To find a crystal with a maximum gap near the Fermi level of 1.322 eV within 0.060 eV among 10 boron-doped crystals, candidates are calculated one after another with r2SCAN in VASP. Values of the distance to the site's neighbours, known from earlier calculations, are given for each candidate in the table below.

| candidate | crystal structure | defect | mean distance to neighbours (Å) |
|---|---|---|---|
| Si3Ge5Sn2 | Cm | B-doped, cell of 30 atoms | 2.1400 |
| LiC | Immm | B-doped, cell of 32 atoms | 1.3640 |
| Si5Ge6Sn | Pm | B-doped, cell of 24 atoms | 2.1637 |
| AlN | rock salt | B-doped, cell of 32 atoms | 1.9165 |
| Si5SnC6 | P3m1 | B-doped, cell of 48 atoms | 1.9546 |
| Si4SnC5 | Cm | B-doped, cell of 30 atoms | 2.0083 |
| Zn3CdHg2S6 | P3m1 | B-doped, cell of 36 atoms | 2.0072 |
| Si3Sn3N8 | Pm | B-doped, cell of 28 atoms | 1.6350 |
| GaAs | zinc blende | B-doped, cell of 32 atoms | 2.1577 |
| Sr2SiCN4 | C2/m | B-doped, cell of 32 atoms | 1.3341 |

The choice is guided by earlier results for boron-doped crystals: in these, a larger distance to the site's neighbours mostly comes with a smaller maximum gap near the Fermi level.

The search opens with B-doped Si3Ge5Sn2, at 0.237 eV. The next candidate, B-doped AlN, has a smaller distance to the site's neighbours of 1.9165 Å, chosen because the last result was too low. Its result is 3.740 eV. A straight line through the last two results puts the target at a distance to the site's neighbours of about 2.0708 Å. Of the remaining candidates, B-doped Si4SnC5 comes nearest with 2.0083 Å and gives 1.328 eV. This is the crystal sought, and the search ends.